We look for the thickness of a film with (110) faces that gives HgSe (zinc blende) an electron affinity of 4.23 eV, within 0.04 eV, using TPSS calculations in VASP. These calculations start from structures that had already been relaxed with PBE. The available runs cover 4.4, 6.6, 8.9 and 11.1 Å and nothing in between.

The first run, at 8.9 Å, gives 4.71 eV. That is too high, and a single run does not show which way to go, so a second run follows at 6.6 Å. It gives 4.60 eV. The direction was right, but the step was too short. A run at 4.4 Å, further along, yields 4.21 eV. With the target reached within the tolerance, no further runs are needed. In total the search took three runs.